The question was at which shear strain between [001] and [110] TaCo3 (Cu3Au type) would have a mean nearest-neighbour distance of 2.5146 Å, to within 0.0010 Å. Calculations with MS0 in VASP were used to answer it. The only settings at which runs could be carried out were 0, +0.75, +1.5 and +2.25 %.

At 0 %, the first calculation gave 2.5343 Å.

The value from the first run was too high, and that run had been made at one end of the range of settings. This left only settings on one side, and of these +1.5 % was run next, giving 2.5208 Å.

A linear estimate from the last two runs put the target at about +2.19 %. The closest setting available was +2.25 %, and the run there gave 2.5141 Å.

The result was within the tolerance, and the search ended here after three runs.

For reference, the runs from this section were collected in the following table in the order they were made.

```
strain (%)  mean nearest-neighbour distance (Å)
0                                        2.5343
1.5                                      2.5208
2.25                                     2.5141
```